At which biaxial strain in the (0001) plane does In4Te2SeS (P3m1) have a mean nearest-neighbour distance of 2.747 Å? A deviation of up to 0.002 Å is accepted. The search uses PBE+D3(BJ) calculations run in VASP. Only the settings 0, +1.5, +3 and +4.5 % are available for runs.

The first run is made at 0 %. It gives 2.722 Å.

The last result was too low. It follows from physics that stretching a crystal usually moves its atoms apart. The search accordingly proceeds to +3 %. The run gives 2.747 Å.

This matches the target of 2.747 Å closely enough. The search ends.